Screening of crystals of three elements by density

From a set of 10 crystals of three elements, a crystal with a density of 3.250 g/cm³, allowing a deviation of 0.300 g/cm³, is to be found. Each candidate is calculated individually in VASP 6.6.1 at the LDA level. Before the search, the mean atomic mass of each candidate is already available, as shown in the following table.

| candidate | structure | mean atomic mass (u) |
|---|---|---|
| B2AsP | P-4m2 | 31.9 |
| BaInH3 | cubic perovskite | 51.0 |
| MnFeCo | P3m1 | 56.6 |
| Mn2FeCo | Pmmm | 56.2 |
| Al2PdSi2 | P-3m1 | 43.3 |
| CoAg2Sn | Heusler | 98.3 |
| Al2AsP | Pmn2_1 | 40.0 |
| SiS2O6 | P2_1/c | 20.9 |
| Ta3SiGe2 | P-3m1 | 119.4 |
| Al3BSb4 | P-4m2 | 72.3 |

The choice of candidates is guided by earlier results for crystals of three elements, in which a higher mean atomic mass mostly goes with a higher density.

1. The calculation of Al3BSb4 is carried out first and gives 4.655 g/cm³.
2. A lower mean atomic mass is sought in the next candidate because the last result lies above the target. This leads to MnFeCo, with 56.6 u, which gives 9.631 g/cm³.
3. The calculation of MnFeCo does not follow the rule of thumb, as the result moved away from the target. Other factors besides the mean atomic mass are thus involved, and the search continues. A lower mean atomic mass is sought in the next candidate because the last result lies above the target. This leads to SiS2O6, with 20.9 u, which gives 2.966 g/cm³.

With this result inside the tolerance, the crystal is identified as the one sought, after three runs.